Which biaxial strain in the (001) plane brings the density of SrIr2 (cubic Laves) to 13.955 g/cm³ within 0.040 g/cm³? Runs with PBEsol in the unnamed code answer this. The available settings are -3, -1.5, 0, +1.5 and +3 %. No other settings can be run.

First run: 0 %, giving 14.064 g/cm³. The value so far is too high. Since stretching a crystal usually lowers its density, the next setting is +1.5 %. It gives 13.880 g/cm³. No setting meets the target. 0 % and +1.5 % are neighbours, and the target of 13.955 g/cm³ lies between their results. Neither is within the tolerance. The closest is +1.5 %, with 13.880 g/cm³. A straight line between the two reaches 13.955 g/cm³ at about +0.9 %.